MgSiO3 (C2/c): which biaxial strain in the (001) plane gives a strain normal to the plane of 2.3 %, to within 0.2 %? Calculations with PET-MAD-S 1.6 in UPET should answer this. The available settings are -3, -1.5, +1.5 and +3 %. No runs are possible between or beyond them.

The first calculation, at +1.5 %, comes out at -1.1 %. As the value is too low and a crystal that is stretched in a plane usually gets thinner across it, the search moves to -1.5 %. This gives 1.1 %. From a linear estimate the target lies at about -3.1 %. The run at -3 %, as near as is available, gives 2.2 %. Inside the tolerance, so search finished. Total: three runs.

Summary of the runs above, earliest first.

```
strain (%)	normal strain (%)
1.5	-1.1
-1.5	1.1
-3	2.2
```